**Searching among crystals of space group R-3 for a wanted electronic permittivity**

Among 10 crystals of space group R-3, I searched for the one whose electronic permittivity is 3.309, with a tolerance of 0.100. I calculated the electronic permittivity for each candidate in turn using PBEsol in VASP 6.6.1.

I started from earlier calculations of the minimum direct gap, which I collected for all candidates in this table:

```
candidate,minimum direct gap (eV)
Li8SnO6,4.09
Sr2TaBiO6,2.33
ZnCdC2O6,4.04
Li2MgC2O6,5.20
CaMgSi2O6,5.26
CaTiO3,3.69
HfZnO3,4.18
Na2MoSnO6,2.51
ScInF6,5.93
Li8GeO6,4.24
```

Among crystals of space group R-3, a larger minimum direct gap mostly goes with a lower electronic permittivity, according to earlier results. This helped me decide which candidate to try. I started with ZnCdC2O6, which gave 3.448. To bring the result down, I went to HfZnO3, which has a larger minimum direct gap (4.18 eV). Its result was 4.695. The result for HfZnO3 moved away from the target, against the rule of thumb, so the minimum direct gap is clearly not all that matters. I continued the search anyway. Since the result was above the target, I moved to a larger minimum direct gap and tried CaMgSi2O6 (5.26 eV), which gave 2.928. The straight line through the two most recent results meets the target at a minimum direct gap of about 5.03 eV. The nearest candidate still left was Li2MgC2O6 (5.20 eV), which gave 2.698. The result of Li2MgC2O6 went against the trend I had assumed, which means the minimum direct gap does not explain everything. I continued with the remaining candidates. Because the result was too low, I looked for a smaller minimum direct gap and chose Li8GeO6 at 4.24 eV. I got 3.296. So this is the crystal I was searching for, and I stopped at this point.